Aim: find which of 13 crystals that contain sulfur reaches an effective electron mass of 0.317 mₑ, give or take 0.010 mₑ. Method PBE+D3(BJ), program Quantum ESPRESSO, one crystal at a time.

Table of band gap for the candidates, taken from earlier calculations:

```
candidate      structure  band gap (eV)
AlInS3                Cm          1.065
Bi2Sb2Te2Se3S        R3m          0.452
GaInSeS               Cm          1.047
BiSbS2I2          Pmc2_1          1.595
BiSI                Pnma          1.710
GaIn3Se3S           P3m1          0.458
InSbS3              C2/m          0.981
Sn3SeS5             P3m1          0.741
MgS            rock salt          2.852
GaIn2Se2S             Cm          0.619
InSb3S6              R3m          0.423
Sb2S3              P-3m1          0.352
SbSBr               Pnma          1.631
```

Among crystals that contain sulfur, a larger band gap has mostly gone with a larger effective electron mass in earlier results, so I let the band gap guide my choice. The first crystal I calculate is Bi2Sb2Te2Se3S, with an effective electron mass of 0.132 mₑ. The result is too low. Next is SbSBr, with a band gap of 1.631 eV, which is larger. It gives 0.376 mₑ. Linear estimate: a band gap of about 1.346 eV. Among the remaining crystals BiSbS2I2 comes closest at 1.595 eV. It gives 0.320 mₑ. This is the crystal I was looking for, and the search ends after three runs.